The aim was to find which of 14 crystals of three elements had a band gap of 1.3 eV, within 0.2 eV. The band gap was calculated with PBE0+D3(BJ)-ATM in the unnamed plane-wave code for one candidate at a time. Structural relaxation had been carried out separately, with PBE, prior to these calculations. Values of the mean atomic mass, already known for every candidate, are given in the table below.

<table>
<tr><th>candidate</th><th>mean atomic mass (u)</th></tr>
<tr><td>ScPO4 (I4_1/amd)</td><td>23</td></tr>
<tr><td>ZrHfSe4 (P-4m2)</td><td>98</td></tr>
<tr><td>SnSe2O6 (P2_1/c)</td><td>41</td></tr>
<tr><td>Na3AuI4 (R-3m)</td><td>97</td></tr>
<tr><td>Ge3SnC4 (R-3m)</td><td>48</td></tr>
<tr><td>ScInN2 (R-3m)</td><td>47</td></tr>
<tr><td>GeSe2O6 (P2_1/c)</td><td>36</td></tr>
<tr><td>AlCuSe2 (I-42d)</td><td>62</td></tr>
<tr><td>Zn3CdO4 (P3m1)</td><td>47</td></tr>
<tr><td>LaPO4 (I4_1/amd)</td><td>39</td></tr>
<tr><td>ScInN2 (Fd-3m)</td><td>47</td></tr>
<tr><td>HfPdSi (Pnma)</td><td>104</td></tr>
<tr><td>Si4SnC5 (R3m)</td><td>29</td></tr>
<tr><td>ZnHg4S5 (R3m)</td><td>103</td></tr>
</table>

Earlier results for crystals of three elements showed that those with a higher mean atomic mass mostly had a smaller band gap, and this guided the choice of candidates. For Zn3CdO4, the first candidate, the calculated band gap was 2.4 eV. As the value exceeded the target, the next candidate was AlCuSe2, whose mean atomic mass was higher at 62 u. The result was 2.8 eV. Contrary to the rule of thumb, the calculation for AlCuSe2 led away from the target. The mean atomic mass was therefore not a complete guide. Being too high, the result led to the choice of Na3AuI4, a crystal with a higher mean atomic mass of 97 u, which yielded 3.2 eV. For Na3AuI4, the result moved in the wrong direction, so the mean atomic mass alone did not determine the outcome. To lower the result, a candidate with a higher mean atomic mass was selected, namely HfPdSi (104 u). It gave 0.0 eV. A linear estimate based on the last two results gave a mean atomic mass of about 101 u. The candidate ZnHg4S5, with 103 u, was closest and resulted in 1.3 eV. This result identified the crystal that had been sought, after five runs.